I look for a band gap of 2.70 eV, within 0.20 eV, among 9 crystals of space group P6_3mc. The calculations are done with r2SCAN in the unnamed plane-wave code, one crystal at a time.

For each candidate the volume per atom is already available from earlier calculations. I list them here.

```json
[
  {"candidate": "GaN", "volume per atom (Å³)": 11.4},
  {"candidate": "BN", "volume per atom (Å³)": 5.9},
  {"candidate": "AlN", "volume per atom (Å³)": 10.4},
  {"candidate": "NaFeN", "volume per atom (Å³)": 12.4},
  {"candidate": "H4NF", "volume per atom (Å³)": 10.1},
  {"candidate": "CdSe", "volume per atom (Å³)": 28.9},
  {"candidate": "ZnS", "volume per atom (Å³)": 19.6},
  {"candidate": "SnO", "volume per atom (Å³)": 21.6},
  {"candidate": "ZnO", "volume per atom (Å³)": 11.8}
]
```

Among crystals of space group P6_3mc, a larger volume per atom has mostly gone with a smaller band gap in earlier results, so I let that steer the search.

For SnO, the first candidate, I find 1.67 eV.

Too low, then. I move to ZnS, whose volume per atom is smaller at 19.6 Å³, and get 2.72 eV.

That meets the target 2.70 eV within the tolerance, so the search ends with this crystal.